# Finding a crystal with a wanted ionisation energy among sheets that contain selenium

Here we look for a crystal with an ionisation energy of 6.171 eV, within 0.020 eV, among 8 sheets that contain selenium. One candidate at a time is calculated with HSE03 using VASP. For the geometry, the structures were taken as relaxed earlier with r2SCAN.

From earlier calculations we already know the band gap of each candidate. The table lists them.

```
candidate  band gap (eV)
GeSeS                0.6
ZrSn2Se5S            0.9
SnSeS                1.5
Sn3Se2S4             1.9
PtSnSe2S2            1.9
Hf2Se3S              1.2
ZrSeS                1.4
ZrSn2Se6             0.8
```

What do earlier results for sheets that contain selenium tell us? Mostly, a larger band gap goes together with a higher ionisation energy, and we will let this guide the choice.

We begin with SnSeS. Its calculated ionisation energy is 6.619 eV. That is too high, so next is a crystal with a smaller band gap: GeSeS, at 0.6 eV. It gives 6.176 eV. That value is close enough to the target of 6.171 eV, and this crystal is the one the search was after. It took two runs.